The task is to find the biaxial strain in the (0001) plane at which Al2Ga3In3As8 (P3m1) has a density of 4.672 g/cm³, within 0.020 g/cm³. The calculations are carried out with PBE in GPAW. The set of available settings is limited to -2.4, -1.2, 0, +1.2 and +2.4 %.

The first calculation is made at 0 % and gives 4.842 g/cm³. Our value is too high. It is known that stretching a crystal usually lowers its density, so the search continues with +2.4 %. This gives 4.663 g/cm³. This is within the tolerance, so the search stops here.